This search goes through 16 films with (010) faces to find a maximum atomic spin moment of 1.1 μB within 0.1 μB. The calculations use r2SCAN in the unnamed code, one candidate at a time. Structure relaxation had been done separately with PBEsol. The density of states near the Fermi level of each candidate is known from earlier calculations. The values are listed below.

```
candidate        crystal structure                     film  DOS within 0.2 eV of the Fermi level (states/eV per atom)
Hf2V2SeO7(010)                   –  13 Å, Se at the surface                                                      0.264
Y2Mn2AlSb(010)                Amm2                    7.9 Å                                                      0.671
FeCoCu(010)                      –   8 Å, Cu at the surface                                                      0.604
FeCoRu(010)                      –   8 Å, Ru at the surface                                                      0.913
TaWMo3C5(010)                    –  14 Å, Ta at the surface                                                      0.215
Fe3CoNiPd(010)                Amm2                    3.6 Å                                                      0.732
MnFe2Ni3B3(010)                  –   8 Å, Mn at the surface                                                      0.406
MnFeP2(010)                 Pmn2_1                   15.5 Å                                                      0.547
CoNiB(010)                    Ima2                    7.4 Å                                                      0.582
CrW2MoN4(010)                   Cm                    7.1 Å                                                      0.403
ZrVSe4(010)                     Pc                   19.0 Å                                                      0.332
Al6CoNiRu4(010)               Cmmm                    6.2 Å                                                      0.532
FeCoNi(010)                   Imm2                    8.8 Å                                                      0.897
VWMo3C5(010)                     –   14 Å, V at the surface                                                      0.226
Mn2Fe2Co(010)                   Cm                    3.6 Å                                                      0.637
Mn2CoNiP2(010)              P2_1/m                    6.8 Å                                                      0.480
```

The choice of candidates is guided by earlier results for films with (010) faces. In these, the maximum atomic spin moment is mostly larger when the density of states near the Fermi level is higher.

The first candidate is Y2Mn2AlSb(010), with a maximum atomic spin moment of 3.7 μB.

This result is too high, so the next candidate should have a lower density of states near the Fermi level. It is VWMo3C5(010), with a density of states near the Fermi level of 0.226 states/eV per atom, and gives 0.8 μB.

From a straight line through the last two results, the target lies at a density of states near the Fermi level of about 0.272 states/eV per atom. The next candidate is Hf2V2SeO7(010), with 0.264 states/eV per atom. Its result is 1.1 μB.

Hf2V2SeO7(010) meets the target with 1.1 μB after three runs.